# Selection of a crystal by volume per atom from crystals of space group P4/mmm

Among 14 crystals of space group P4/mmm, a crystal with a volume per atom of 15.87 Å³, within 0.30 Å³, was sought. Candidates were calculated one after another with AM05 in SIESTA 5.4.2.

The table below gave the known mean atomic mass of each candidate.

```
candidate,mean atomic mass (u)
Ca2TiSnO6,34
TiAlW2,111
Sr2GaAgO4,52
AgMo,102
NbW,138
YHfRu2,117
Al4Ni3Ru,48
VMoN2,44
BaSrH4,38
ScAlN2,25
TiAlMo2,67
CaSnPb2,143
Ca2ZrSnO6,39
GaPd5P,90
```

Among crystals of space group P4/mmm, a higher mean atomic mass had mostly gone with a larger volume per atom in earlier results, and the candidates were chosen accordingly. The first candidate, ScAlN2, gave a volume per atom of 9.97 Å³. The result fell short of the target, and TiAlMo2, whose mean atomic mass was 67 u, was chosen for its higher mean atomic mass. It gave 15.37 Å³. Since the value was below the target, the search moved to a higher mean atomic mass with GaPd5P, at 90 u, which gave 14.44 Å³. Against the rule of thumb, the result for GaPd5P lay further from the target than before. The mean atomic mass thus did not account for everything, and the search proceeded. Since the value was below the target, the search moved to a higher mean atomic mass with AgMo, at 102 u, which gave 15.75 Å³. This was the crystal that had been looked for, and the search ended.